The task is to find, among 10 crystals of space group I-4m2, a crystal whose band gap is 1.146 eV. A deviation of 0.050 eV is allowed. The calculations use HSE06 in VASP, one crystal after another. The structures used here come from an earlier relaxation with r2SCAN.

For every candidate we already know the mean atomic mass. The table gives it.

```
candidate    mean atomic mass (u)
Ga3Sb2As                     87.9
AlIn4P5                      64.1
Ga2BP3                       40.5
LaTaSiGeO8                   45.7
Sc2GeTe2Se2                  82.2
Cd5TeSe4                    100.6
GaSb                         95.7
Ga2InAsP2                    65.2
Al2GaAs3                     58.1
LiLaSb2O7                    45.6
```

What do earlier results tell us? For crystals of space group I-4m2, the band gap is mostly smaller when the mean atomic mass is higher. We pick candidates with this in mind. The search begins with Sc2GeTe2Se2, which gives 1.060 eV. We are too low. A crystal with a lower mean atomic mass should help. AlIn4P5 has 64.1 u and gives 1.830 eV. Too high. We move to a higher mean atomic mass and choose Ga2InAsP2 (65.2 u). This gives 1.614 eV. Summary of the search. Lower bound on the mean atomic mass: 65.2 u. Upper bound: 82.2 u. Both bounds follow from the results so far and the search rule. Untried candidates in this range: none. Closest result: Sc2GeTe2Se2, with 1.060 eV.